Here the biaxial strain in the (001) plane serves as the setting to be tuned. The goal is a mean nearest-neighbour distance of 1.499 Å for AlB3N4 (C2/m), within 0.001 Å, as calculated with r2SCAN+rVV10 in the unnamed plane-wave code. Only the settings -1, -0.5, 0, +0.5 and +1 % are accessible in the calculations.

The first run, at 0 %, gives 1.495 Å. It is known that stretching a crystal usually moves its atoms apart. With the current value too low, this fixes the side on which the next setting lies. The run at +1 % gave 1.502 Å. A linear estimate from the last two results points to about +0.57 %. The run at +0.5 %, the closest available setting, gives 1.498 Å. The target was 1.499 Å, and this result lies within the tolerance. The search therefore ends.